The aim is to find the pressure at which the density of In2Te3 (R-3m) equals 6.487 g/cm³, within a tolerance of 0.020 g/cm³. The calculations use rVV10 in the unnamed plane-wave code. The set of settings at which calculations were possible is limited to 0, 0.5, 1 and 2 GPa.

The first calculation, at 0 GPa, gives 6.316 g/cm³.

The value obtained so far is too low. Since pressure raises the density, the next run uses 1 GPa, which gives 6.474 g/cm³. Since this agrees with the target of 6.487 g/cm³ to within the tolerance, the search concludes after two runs.